# Finding the pressure that gives InF3 (R-3c) a chosen minimum direct gap

The question now is at which pressure the minimum direct gap of InF3 (R-3c) reaches 4.060 eV, to within 0.008 eV. I answer it with LDA calculations in GPAW. For the structures I relied on a prior relaxation with r2SCAN, a separate method from the one behind these numbers. Runs are possible at 0, 4, 8 and 12 GPa, and at no other settings.

Starting at 0 GPa, I find 4.041 eV. Since the first run sat at the edge of the range and fell short, I can only move in one direction. I take 8 GPa and obtain 4.086 eV. A linear estimate based on the last two runs points to about 3.4 GPa. At 4 GPa, the nearest available setting, the result is 4.045 eV. The target 4.060 eV lies between the results for 4 GPa and 8 GPa, which are neighbouring settings, but neither is close enough. The nearer of the two is 4 GPa, with 4.045 eV. A straight line between them would reach the target at about 5.5 GPa.